Task: find the biaxial strain in the (001) plane at which the strain normal to the plane of NiRuGe2 (P2_1/m) reaches -2.275 %, within 0.200 %. Calculations with PET-MAD-S 1.6 in UPET 0.3.1. Runs are available only at -2.4, -1.2, +1.2 and +2.4 %.

At -1.2 %: 1.222 %. Because a crystal that is stretched in a plane usually gets thinner across it, a value that is too high calls for a step toward +1.2 %. Run at +1.2 %: -1.145 %. A line through the last two results gives about +2.3 %. Nearest setting is +2.4 %, result -2.227 %. The result is close enough to -2.275 %. Search ends.